### Finding the biaxial strain in its plane at which HfSn2Te3SeS2 (single layer) reaches a set film height

Question: which biaxial strain in its plane gives HfSn2Te3SeS2 (single layer) a film height of 3.584 Å, within 0.004 Å? It is answered by runs with PET-MAD-S 1.6 in UPET. Results can be obtained for -1, -0.5, 0, +0.5 and +1 %, and for no other settings.

Run one is made at 0 % and gives 3.540 Å.

Since the value is too low and a single run gives no direction, a second run follows at -1 %, with 3.583 Å. That result is close enough to the target of 3.584 Å, and the search stops after two runs.